Matching a target density of states near the Fermi level within crystals that contain tantalum

Which of 14 crystals that contain tantalum has a density of states near the Fermi level of 0.510 states/eV per atom, within 0.020 states/eV per atom? You calculate the density of states near the Fermi level for one candidate at a time with r2SCAN+rVV10 in the unnamed plane-wave code.

Earlier calculations give the mean nearest-neighbour distance for every candidate. We collect these values in the following table.

| candidate | mean nearest-neighbour distance (Å) |
|---|---|
| TaC (rock salt) | 2.227 |
| TaWMoS6 (Cm) | 2.411 |
| TaPt5 (C2/m) | 2.734 |
| TaReS4 (P-6m2) | 2.424 |
| TaSnPbC (R3m) | 2.342 |
| TaCu5 (C2/m) | 2.514 |
| TaPt2S6 (C2/m) | 2.401 |
| TaNbRu3W (P4mm) | 2.668 |
| TaPdSi (P-62m) | 2.494 |
| Ta2BP (R-3m) | 2.347 |
| ZrTaNbRu3 (P4mm) | 2.716 |
| TaPtSe4 (P2/m) | 2.547 |
| TaW (Cmmm) | 2.770 |
| TaPtSe2S2 (C2/m) | 2.470 |

For crystals that contain tantalum, previous calculations show that mean nearest-neighbour distance and density of states near the Fermi level mostly rise together. A larger mean nearest-neighbour distance thus points to a higher density of states near the Fermi level, and we choose accordingly.

You start with TaWMoS6, which gives 0.280 states/eV per atom. The result lies below the target. You move to a larger mean nearest-neighbour distance and pick TaNbRu3W (2.668 Å), which yields 0.788 states/eV per atom. The last two points suggest, on a straight line, a mean nearest-neighbour distance of roughly 2.527 Å. Among the remaining crystals TaCu5 is closest, at 2.514 Å. Its result is 0.356 states/eV per atom. A linear estimate from the last two results points to a mean nearest-neighbour distance near 2.569 Å. The closest remaining candidate is TaPtSe4 (2.547 Å), which yields 0.509 states/eV per atom. The value is close enough to 0.510 states/eV per atom, so this crystal is the answer.